### Screening films with (010) faces for a given electron affinity

Target: electron affinity = 5.450 eV ± 0.080 eV. Candidates: 10 films with (010) faces. Method: vdW-DF in SIESTA, one candidate per run. The atomic positions and cell shapes come from an earlier relaxation with PBEsol. The table lists the band gap of each candidate as obtained in earlier calculations.

```
candidate,crystal structure,film,band gap (eV)
Ta2O5(010),Pmmn,6.5 Å,1.9
Al3GaS6(010),Cm,5.4 Å,1.8
YVPb2O6(010),Amm2,9.3 Å,2.4
SiGe3H(010),–,"13 Å, H-capped, H at the surface",0.5
Al2CdSnSb4(010),Cm,4.5 Å,1.0
SiGe3Cl(010),–,"13 Å, H-capped, Cl at the surface",0.4
SiGe3Br(010),–,"13 Å, H-capped, Br at the surface",0.4
AlGa3SbAs3(010),Cm,4.1 Å,1.6
AlGaSe3(010),Cm,3.8 Å,1.0
SiGe3F(010),–,"13 Å, H-capped, F at the surface",0.4
```

For films with (010) faces, earlier results indicate that the electron affinity is mostly smaller where the band gap is larger. The search uses this as a guide.

Calculation begins with Al2CdSnSb4(010), which gives 3.856 eV. The result falls short of the target. The next candidate has a smaller band gap: SiGe3Cl(010) (0.4 eV), giving 5.406 eV. The tolerance is met, and this crystal is the one looked for. The search took two runs.